At which pressure does the lattice parameter a of BaZrSe3 (P6_3/mmc) reach 7.11 Å, within 0.01 Å? PBE calculations in VASP are used to find out. Runs are restricted to 0, 1, 2 and 3 GPa, with no intermediate settings possible.

Starting from 0 GPa gives 7.24 Å. The search moves to 2 GPa, because the value is too high and pressure usually shortens the lattice parameters. The result there is 7.11 Å. With the result this close to 7.11 Å, within the tolerance, no further runs are needed. The search took two runs.